This section asks one question. What strain along [001] under uniaxial stress gives FeS2 (Pnnm) a lattice thermal conductivity at 300 K of 63.89 W/(m K), within 0.50 W/(m K)? Runs with PET-OMAD-S+D3(BJ) in UPET 0.3.1 settle it. The available settings are -1.5, 0, +1.5 and +3 %. No others can be used.

We start at 0 %. The result is 73.31 W/(m K). This value is too high. With only one run, the direction is open. A second run at +1.5 % gives 69.32 W/(m K). A linear estimate from the last two runs points to about +3.5 %. We run the closest setting, +3 %, and get 63.66 W/(m K). The result lies within the tolerance. No further runs are needed.